Which strain along [001] under uniaxial stress brings the Fermi velocity of FeNiPt2 (P4/mmm) to a set value?

Which strain along [001] under uniaxial stress gives FeNiPt2 (P4/mmm) a Fermi velocity of 3.512 ×10⁵ m/s, to within 0.005 ×10⁵ m/s? Runs with PBEsol in VASP 6.6.1 settle the question. Only the settings -2, -1, 0, +1 and +2 % are available for runs.

The first run, at +1 %, gives 3.461 ×10⁵ m/s.

The result falls short of the target. A second run at −1 % shows the direction and gives 3.512 ×10⁵ m/s.

The value is within the tolerance, and the search ends after two runs.